To find the biaxial strain in the (001) plane at which MoSiC2 (P-4m2) has a Fermi velocity of 3.85 ×10⁵ m/s (within 0.01 ×10⁵ m/s), I did a series of WC runs with FLEUR. I should mention that the crystal structures were relaxed beforehand with PBE, not with the method used here. The calculations can only be run at 0, +1, +2 and +3 %.

The first run, at 0 %, gave 3.82 ×10⁵ m/s.

The first run used a setting at one end of the range, and its result was too low. That leaves only the settings on one side, so I tried +1 % next, which gave 3.85 ×10⁵ m/s.

That falls within the tolerance, so no further runs were needed.